This section describes a search among 12 films that contain oxygen for an electron affinity of 1.09 eV, with a tolerance of 0.10 eV. Calculations are performed with LDA in CP2K 2026.2, one candidate at a time. Relaxed structures from PBE served as input for the calculations reported here.

Below, each candidate is listed with its band gap from earlier calculations.

```
candidate       crystal structure    film  band gap (eV)
AlInO3(11-20)                 R3c   7.8 Å           1.56
CaMnO3(100)                  Pnma   5.4 Å           0.73
Ga2O3(100)                   C2/m  18.2 Å           1.80
YCrO3(100)                   Pnma  11.2 Å           0.37
ZnO(110)              zinc blende   6.5 Å           1.34
ScHO2(010)                   Pnma   4.9 Å           3.35
LaAlO3(100)                I4/mcm   5.4 Å           3.57
Y2Si2O7(110)                 C2/m   5.4 Å           3.47
La2SO6(001)                  C2/c  12.1 Å           4.05
Mg5ZnO6(100)                 C2/m  12.8 Å           2.98
NaVO3(001)                   C2/c   8.4 Å           2.83
TiSnPb2O6(010)               Amm2  16.0 Å           1.92
```

In earlier results for films that contain oxygen, the electron affinity is mostly smaller when the band gap is larger. The selection of candidates is based on this. As the first candidate, ScHO2(010) is calculated, and its electron affinity comes out as 2.23 eV. The last result exceeds the target. A candidate with a larger band gap is therefore calculated: La2SO6(001) (4.05 eV), which yields 1.09 eV. This crystal is therefore accepted as the one looked for, and the search is concluded.